Here the goal is a density of states near the Fermi level of 0.222 states/eV per atom for LaInN2 (P4/mmm), within 0.005 states/eV per atom, and the setting to vary is pressure. All runs use r2SCAN in VASP. The available runs are at 0, 3, 6 and 12 GPa, and computing at any other setting was not possible.

The first run, at 0 GPa, gives 0.273 states/eV per atom. With the first run at the end of the range already too high, the search could only move one way. Running 3 GPa gave 0.245 states/eV per atom. Based on a straight line through the previous two runs, about 5.5 GPa should do it. Running at 6 GPa, the nearest option, gives 0.220 states/eV per atom. Close enough: the result is within tolerance, and three runs were needed in total.